I wanted to find the share of Al replaced by In at which Al3GaO6 (Cm) has a density of 5.8 g/cm³, give or take 0.1 g/cm³, and used MACE-MPA-0 in MACE to get there. My runs are limited to 0, 33.3, 66.7 and 100 %, with nothing in between.

I started at 0 % and got 4.1 g/cm³. A run at one limit of the range gave a value that is too low. The search can only move inward from there. Next comes 33.3 %, with a result of 5.1 g/cm³. A linear estimate from the last two runs gives roughly 57 %, so the next run was at 66.7 %, the closest I can do, with 5.8 g/cm³. That meets the target within the tolerance, after three runs.